At what biaxial strain in the (0001) plane does Si7Sn (R3m) have a strain normal to the plane of 0.990 %, within 0.090 %? This is determined by calculation, using PBE in VASP. Only the settings -2, -1, +1 and +2 % are available for calculation.

A first calculation at −1 % yields 0.476 %. The result stands too low, and a crystal that is stretched in a plane usually gets thinner across it. On that basis −2 % is chosen next and gives 0.992 %. That is close enough to the target, and the search stops at this point.